I want the volume per atom of YSc4GaN6 (Cmmm) to come to 11.840 Å³, within 0.030 Å³, and I search for the biaxial strain in the (010) plane that achieves this with r2SCAN calculations in the unnamed code. Runs are available at -1.6, -0.8, 0, +0.8 and +1.6 % and at no other setting.

My first run, at 0 %, gives 11.728 Å³. With the value too low, I look at what we know: stretching a crystal usually gives it more volume. This points me to +1.6 %, and that run gives 11.984 Å³. According to a linear estimate from the last two runs, about +0.70 % should hit the target. The nearest available choice is +0.8 %. It yields 11.855 Å³. The result lies within the tolerance, so I am done after three runs.